At which number of layers does the minimum direct gap of WMoSe3S (Pmn2_1) reach 1.46 eV, within 0.04 eV? Calculations with HSE06@PBE in GPAW 26.7.0 answer this. A prior relaxation with PBE+D3(BJ) fixes the crystal structures used here. Only the settings 1, 2, 3 and 4 layers are available for calculation.

A first calculation at 4 layers yields 1.22 eV.

No setting lies past the first one, and that first run gives a value that is too low. The search therefore turns to the remaining side and tries 2 layers, which produces 1.75 eV.

With 2 layers and 4 layers on either side of the target, we choose 3 layers between them and obtain 1.48 eV.

That meets the target of 1.46 eV within the tolerance, so no further runs are needed.